### Searching among films that contain tellurium for a target ionisation energy

Which of 11 films that contain tellurium has an ionisation energy of 4.84 eV, within 0.03 eV, is settled here by calculating the candidates one after another with PBEsol in VASP.

Listed in the following table is the band gap of each candidate, as obtained in earlier calculations.

```
candidate,crystal structure,film,band gap (eV)
Zn4CdTe2Se3(11-20),R3m,6.2 Å,1.76
RuTe2(001),Pa-3,12.8 Å,0.26
ZnHgTeSe(11-20),R3m,8.6 Å,0.93
CdTe(110),zinc blende,4.6 Å,1.99
CdHgTeS(11-20),–,"9 Å, S at the surface",0.56
Pb2TeSe(11-20),R-3m,4.4 Å,1.25
MgCd2Te2Se(010),Cm,11.2 Å,1.66
Zn3Te2S(11-20),P3m1,4.1 Å,2.57
Al2TeC(11-20),R3m,7.3 Å,0.78
HfTeO(11-20),P3m1,8.8 Å,1.08
Hg6Te5Se(010),Cm,13.7 Å,0.22
```

Among films that contain tellurium, a larger band gap has mostly gone with a higher ionisation energy in earlier results, and the choice of candidates follows this. First, Zn3Te2S(11-20) is calculated, giving an ionisation energy of 5.60 eV. To bring the value down, the next candidate is HfTeO(11-20), whose band gap is smaller at 1.08 eV. The result is 5.55 eV. Too high a result points to a smaller band gap, and Hg6Te5Se(010), at 0.22 eV, is calculated next, yielding 4.86 eV. The tolerance is satisfied, which identifies this crystal as the one the search was looking for.